To find the pressure at which the density of Al2PN (P3m1) comes to 2.87 g/cm³ (within 0.01 g/cm³), I did a series of vdW-DF3-opt1 calculations with Quantum ESPRESSO 7.5. The setup allows runs at 0, 2.5, 5 and 7.5 GPa, but not at any other setting.

The first run, at 0 GPa, gave 2.71 g/cm³.
With the current value too low, and given that pressure raises the density, the sensible next step was 2.5 GPa. It produced 2.77 g/cm³.
The last two runs, joined by a straight line, point to roughly 6.7 GPa. I used 7.5 GPa, the closest available, and it gave 2.87 g/cm³.
With that, the target of 2.87 g/cm³ is met within the tolerance, and the search is done.

All of the runs above are collected here in the order I ran them.

```json
[
  {"pressure (GPa)": 0, "density (g/cm³)": 2.71},
  {"pressure (GPa)": 2.5, "density (g/cm³)": 2.77},
  {"pressure (GPa)": 7.5, "density (g/cm³)": 2.87}
]
```